At what biaxial strain in the (100) plane does the maximum zone-centre phonon frequency without LO shift of Hg2SeS (P-4m2) come to 345.1 cm⁻¹, within 0.5 cm⁻¹? The runs below, done with Stillinger-Weber in LAMMPS, answer this. Keep in mind that we can run it at -3.6, -2.4, -1.2 and 0 %, and at no other setting.

The first run, at 0 %, gave 338.3 cm⁻¹. The first run was at one end of the available settings, and its result came out too low. That leaves only the settings on one side, so the next run used -2.4 %, which gives 345.2 cm⁻¹. That meets the target within the tolerance, so there was no need to go further. In all, the search used two runs. Interpolating between the runs, exactly 345.1 cm⁻¹ would be reached at about -2.37 %.